## Finding the biaxial strain in the (100) plane at which ZrGeO4 (Pmn2_1) reaches a target mean nearest-neighbour distance

Target: a mean nearest-neighbour distance of 1.987 Å ± 0.004 Å for ZrGeO4 (Pmn2_1). Runs with PBE in Quantum ESPRESSO 7.5 vary the biaxial strain in the (100) plane until the target is met. Runs are possible only at -1.5, 0, +1.5 and +3 %.

A run at 0 % opens the search with 1.962 Å. The value so far is too low. Since stretching a crystal usually moves its atoms apart, the next run uses +3 %. It gives 1.998 Å. A straight line through the last two runs reaches the target near +2.1 %. The nearest available setting is +1.5 %, which gives 1.980 Å. +1.5 % and +3 % sit next to each other in the list of settings. Their results enclose 1.987 Å, but each misses it by more than the tolerance. The search stops here with +1.5 % as the closest, at 1.980 Å. A straight line between the two points crosses the target near +2.1 %.